For Ge2N2O (Cmc2_1), the biaxial strain in the (100) plane is sought at which the strain normal to the plane comes to 0.6 % (within 0.1 %). Calculations with MACE-MPA-0 in MACE 0.3.16 were used for this. Only a fixed set of settings can be used for the runs, namely -2.4, -1.2, +1.2 and +2.4 %.

At +1.2 %, a value of -0.6 % is obtained.

The value so far is too low. Since a crystal that is stretched in a plane usually gets thinner across it, the next run uses -1.2 %, which gives 0.6 %. With this, the tolerance is satisfied and the search was stopped.